At what thickness of a film with (110) faces does the electron affinity of Na2S (antifluorite) reach 2.236 eV, to within 0.006 eV? Calculations with PBE+D3(BJ) in CP2K answer the question. Before any of these values were calculated, the structures were relaxed using LDA. Any answer has to come from a short list, since runs are available at 6.8, 11.3, 15.8 and 20.3 Å and nowhere in between.

Starting at 15.8 Å, we obtain 2.254 eV. This is above the target, but one run alone cannot say in which direction to move. A second run at 11.3 Å gives 2.294 eV. That moved away from the target, so we turn round and try 20.3 Å on the other side, which gives 2.238 eV. This falls within the tolerance of the target, and the search ends after three runs.